The aim of this experiment is to find the share of N replaced by P at which GaN (zinc blende) has a lattice parameter a of 4.527 Å, with a tolerance of 0.050 Å. The runs use r2SCAN in the unnamed plane-wave code. Calculations are available only at the following settings: 0, 25, 50, 75 and 100 %.

The first run, at 100 %, gives 5.452 Å. The value obtained at the extreme setting used first is too high. This leaves only the settings on one side to be examined, beginning with 75 %, for which the calculation gives 5.215 Å. A straight line through the last two runs reaches the target at about 2 %. The nearest available setting is 0 %, which gives 4.498 Å. With this the target of 4.527 Å is met within the tolerance, and the search is complete.

Each run mentioned above appears once in the table below, in the order of execution.

<table>
<tr><th>share replaced (%)</th><th>a (Å)</th></tr>
<tr><td>100</td><td>5.452</td></tr>
<tr><td>75</td><td>5.215</td></tr>
<tr><td>0</td><td>4.498</td></tr>
</table>